Target: a mean nearest-neighbour distance of 2.429 Å ± 0.001 Å for PtSeS (single layer). Setting varied: biaxial strain in its plane. Method: PBEsol, run in GPAW. Only the settings -0.8, 0, +0.8 and +1.6 % are available for runs.

First run: +1.6 %, giving 2.441 Å. The result so far is too high. As stretching a crystal usually moves its atoms apart, the search moves to 0 %, which yields 2.428 Å.

The target 2.429 Å is met within the tolerance, and the search ends. Exactly 2.429 Å would lie at about +0.123 %, by interpolation between runs.